Which of 11 crystals of space group Pmm2 has a density of 9.6 g/cm³, within 0.4 g/cm³? We calculate the density for one candidate at a time with PBEsol in VASP.

The mean atomic mass of every candidate is already known and is listed below.

```
candidate,mean atomic mass (u)
Al4NiRhRu2,58.96
Al5NiAg2,51.17
Ga4BiAs3,89.08
Ni2Cu3AgSn2,81.66
AgPtW2,167.66
ScAgTeS,78.12
Nb2CuBiO6,55.43
CdAg5Pb2,133.27
Ru5Re3,133.00
Ti2NbCo8W,70.33
NaLaZr2O6,44.03
```

Earlier results for crystals of space group Pmm2 show that those with a higher mean atomic mass mostly have a higher density. This guides the choice of the next candidate.

First we calculate CdAg5Pb2: the density is 11.1 g/cm³.

We need a lower value and therefore a lower mean atomic mass. The next candidate, Ru5Re3 (133.00 u), yields 16.0 g/cm³.

Ru5Re3 does not follow the rule of thumb: its result lies further from the target. Other factors besides the mean atomic mass matter, so we continue. Since the value is above the target, the next choice is Ti2NbCo8W, whose mean atomic mass is lower at 70.33 u. The result is 9.9 g/cm³.

The result matches the target of 9.6 g/cm³, so this is the crystal sought. The search ends after three runs.